## Selection of crystals that contain titanium by bulk modulus

Among 12 crystals that contain titanium, one is sought whose bulk modulus lies within 6.0 GPa of 121.1 GPa. Candidates are calculated one after the other, using PBE in GPAW. The volumes per atom of the candidates come from earlier calculations. They are as follows.

<table>
<tr><th>candidate</th><th>volume per atom (Å³)</th></tr>
<tr><td>ZrTiN2 (P4/mmm)</td><td>10.97</td></tr>
<tr><td>TiNbAlC (P-6m2)</td><td>14.24</td></tr>
<tr><td>Ti3TaC4 (Pm-3m)</td><td>10.48</td></tr>
<tr><td>TiRu (CsCl type)</td><td>14.62</td></tr>
<tr><td>Zr3TiNi4Sn4 (P-43m)</td><td>18.89</td></tr>
<tr><td>LaTiBiO6 (P312)</td><td>14.67</td></tr>
<tr><td>TiMo2B6 (R-3m)</td><td>8.72</td></tr>
<tr><td>TiC (zinc blende)</td><td>13.22</td></tr>
<tr><td>Zr3TiH8 (I4/mmm)</td><td>8.70</td></tr>
<tr><td>Ti4C3N (Pm-3m)</td><td>10.03</td></tr>
<tr><td>TiSnO4 (Cmmm)</td><td>11.60</td></tr>
<tr><td>Ti2MoB6 (R-3m)</td><td>8.59</td></tr>
</table>

Within crystals that contain titanium, the bulk modulus is mostly lower where the volume per atom is larger. Earlier results show this trend. It guides which candidate comes next.

The first run is for Zr3TiH8. Its bulk modulus is 132.1 GPa. This is too high. A crystal with a larger volume per atom is next: TiMo2B6, with 8.72 Å³. It gives 280.5 GPa. TiMo2B6 did not behave as the rule of thumb expects. Its result went further from the target. So the volume per atom alone does not decide. Because the result is too high, a candidate with a larger volume per atom followed, namely LaTiBiO6 with 14.67 Å³. The calculated value is 120.2 GPa. This crystal is the match. The search took three runs.